## Finding the thickness of a film with (100) faces that gives HfMoO5 (Pmn2_1) the wanted minimum direct gap

So here's the problem: for HfMoO5 (Pmn2_1), what thickness of a film with (100) faces gives a minimum direct gap of 2.35 eV, to within 0.01 eV? We'll work it out with PBEsol calculations in VASP. The set of possible runs is limited to 3.8, 5.7, 7.7 and 9.6 Å.

So first we try 5.7 Å. That gives 2.37 eV. That's over the target, and a single run doesn't show the direction. So we try 3.8 Å, and that gives 2.72 eV.

That step went the wrong way, so we go to the other side, to 7.7 Å. It gives 2.35 eV. With 2.35 eV at 7.7 Å, the target is met, after three runs altogether.